This section determines the biaxial strain in the (010) plane at which PtIrSiGe (Pm) has a volume per atom of 15.68 Å³, to within 0.01 Å³, using PET-OMat-S calculations in UPET. Only a fixed set of settings could be run, namely -1, -0.5, 0, +0.5 and +1 %.

A first run at 0 % resulted in 15.62 Å³.

The last result was too low, and because stretching a crystal usually gives it more volume, the following run used +0.5 %. It returned 15.68 Å³. With this value inside the tolerance, I ended the search, having made two runs.